**Tuning the volume per atom of AlIr (CsCl type) by biaxial strain in the (001) plane**

We search for the biaxial strain in the (001) plane at which the volume per atom of AlIr (CsCl type) reaches 13.306 Å³ within 0.006 Å³, computing each run with PBEsol in Quantum ESPRESSO. The setup permits runs at -1.5, -1, -0.5 and 0 %. No intermediate or further settings enter the calculation.

Starting at 0 %, we find 13.364 Å³. So far the value is too high. We know that stretching a crystal usually gives it more volume. The next run therefore uses -0.5 % and returns 13.308 Å³. The result meets the target of 13.306 Å³ within the tolerance, so the search stops here.